Using HSE06 in the unnamed plane-wave code, we searched for the share of Si replaced by Ge at which the maximum atomic spin moment of MnSi (P2_13) equalled 2.532 μB within 0.030 μB. Before these calculations, the crystal structures had been relaxed with PBEsol. The available settings were 0, 25, 50, 75 and 100 %, and no calculations were made between or beyond them.

We began at 25 % and obtained 2.655 μB. As the first value was too high and its trend unknown, a second run was made at 50 %, which gave 2.792 μB. From the last two runs, a linear estimate put the target at about 3 %. The nearest setting we could use was 0 %. It gave 2.536 μB. The search was finished after three runs: at 0 %, the value came to 2.536 μB.